For CdSe (zinc blende) I look for the uniaxial strain along z at which the shortest interatomic distance comes to 2.656 Å, within 0.002 Å, using PBEsol calculations in the unnamed code. Keep in mind that the only settings I am able to compute are -3, 0, +1 and +2.5 %.

To start, I take 0 % and get 2.633 Å. The current result is too low. I use the fact that stretching a crystal usually moves its atoms apart, so +2.5 % is the natural next step. It gives 2.656 Å. The result lies within the tolerance of the target, so I am done after two runs.